The question is at which share of Mg replaced by Cd the lattice parameter a of MgCl2 (CdI2 type) reaches 3.70 Å, within 0.01 Å. Calculations with PBE+D3(BJ) in Quantum ESPRESSO 7.5 answer it. Calculations are available only at 0, 33.3, 66.7 and 100 %.

A first calculation at 100 % gives 3.85 Å. The value from the first run, made at an extreme setting, exceeds the target. With the search thus confined to one side, 66.7 % follows and gives 3.78 Å. A linear estimate from the last two runs puts the target near 29 %. The closest setting available is 33.3 %, which gives 3.70 Å. This lies within the tolerance, and the search ends after three runs.